Reaching a chosen mean nearest-neighbour distance in SiC (R3m) by adjusting the biaxial strain in the (0001) plane

At which biaxial strain in the (0001) plane does SiC (R3m) attain a mean nearest-neighbour distance of 1.859 Å, within 0.002 Å? PET-MAD-S 1.6 calculations in UPET address this. Runs are available at -2, -1, 0, +1 and +2 % and at no intermediate values.

Initially, at +2 %, the value is 1.893 Å. Because stretching a crystal usually moves its atoms apart, a result that is too high points to 0 % as the next setting. This run gives 1.886 Å. Still short of the target after a step in the right direction, the search continues at -1 %, yielding 1.872 Å. A straight line through the last two runs reaches the target near -1.9 %. The nearest available setting, -2 %, gives 1.859 Å. Agreement with the target of 1.859 Å is within the tolerance, which concludes the search after four runs.